# Band gap of ZnCdSe2 (P3m1) as a function of share of Cd replaced by Mg

Using VASP 6.6.1 with PBE, runs for ZnCdSe2 (P3m1) at different values of share of Cd replaced by Mg are made until the band gap comes within 0.05 eV of 0.61 eV. Of all possible settings, only 0, 25, 50, 75 and 100 % can be used in a run.

Starting point 100 % yields 1.55 eV.

With the starting run at the edge of the range and its value too high, all remaining candidates lie on one side. Result for 75 %: 1.35 eV.

Right direction, too short a step. Moving on to 50 % gives 1.10 eV.

The target should fall at about 1 %, going by a straight line through the last two runs. 0 % is the nearest available choice and gives 0.62 eV.

Close enough to 0.61 eV. Done after four runs.